Which of 11 crystals with the antifluorite structure has a Debye temperature of 552.2 K, within 20.0 K? To find out, the Debye temperature is calculated with MACE-MPA-0 in MACE for one candidate at a time. For every candidate we already know the mean atomic mass, as given in the following table.

\begin{tabular}{lr}
\hline
candidate & mean atomic mass (u) \\
\hline
Co2P & 50 \\
Rh2Bi & 138 \\
Ir2P & 138 \\
Li2O & 10 \\
Co2B & 43 \\
Al2Ni & 38 \\
Rh2As & 94 \\
Al2Cu & 39 \\
Mg2Ge & 40 \\
Al2Co & 38 \\
Ga2Pt & 112 \\
\hline
\end{tabular}

We know from earlier results that, within crystals with the antifluorite structure, a higher mean atomic mass usually comes with a lower Debye temperature, and we let this guide the choice.

We begin with Ga2Pt, whose Debye temperature comes out at 163.9 K.

Too low. Following the rule of thumb, we move to a lower mean atomic mass and calculate Li2O (10 u), which gives 877.0 K.

A straight line through the last two results puts the target at a mean atomic mass of about 56 u. Of the candidates left, Co2P comes nearest, at 50 u, and it gives 550.2 K.

The result agrees with the target within the tolerance, so the search ends with this crystal.